### Which biaxial strain in its plane brings WSeS (single layer) to the wanted maximum zone-centre phonon frequency without LO shift?

Our target is a maximum zone-centre phonon frequency without LO shift of 391.4 cm⁻¹ for WSeS (single layer), within 0.8 cm⁻¹. We vary the biaxial strain in its plane and calculate each setting with MACE-MPA-0 in MACE 0.3.16. At present the workflow accepts just the settings -1.5, -0.75, 0, +0.75 and +1.5 %.

Our first run uses 0 % and returns 397.7 cm⁻¹.

Since the value is too high and one point gives no direction, we make a second run at -0.75 %. It yields 401.3 cm⁻¹.

A linear estimate from the last two runs puts the target near +1.31 %. We run the nearest available setting, +1.5 %, and get 389.9 cm⁻¹.

Since the target falls between the values at 0 % and +1.5 %, the next run is at +0.75 %. It yields 393.9 cm⁻¹.

No setting meets the tolerance. The neighbouring settings +0.75 % and +1.5 % bracket 391.4 cm⁻¹, and +1.5 % comes closest with 389.9 cm⁻¹. Interpolating linearly between them puts the target at about +1.22 %.